Screening crystals that contain palladium for a target mean nearest-neighbour distance

One candidate at a time, MACE-MPA-0 calculations in MACE give the mean nearest-neighbour distance of 10 crystals that contain palladium, until one reaches 2.6534 Å within 0.0100 Å.

The table lists the known mean atomic mass of every candidate.

```
candidate   structure  mean atomic mass (u)
Ni2Pd2Pt3         R3m                130.78
InCuPd           P3m1                 94.93
Pd16SbPI2         I-4                105.46
Pd4SiGe         P-6m2                 87.73
MnFePd2          Pmmm                 80.91
La4ZnPdO8        C2/m                 61.10
AuPd3Pt          Pmmn                142.26
CoPdGe2          P2_1                 77.65
EuAgPdAs2      P4/nmm                103.22
Ni2PdPtGe4         Pm                 88.68
```

In crystals that contain palladium, earlier results link a higher mean atomic mass mostly to a larger mean nearest-neighbour distance. This trend guides which candidate comes next. AuPd3Pt comes first and gives 2.7971 Å. This is too high, so a crystal with a lower mean atomic mass is next: Ni2Pd2Pt3, at 130.78 u. It gives 2.6534 Å. With the target of 2.6534 Å met within tolerance, this crystal ends the search. In total, two runs were made.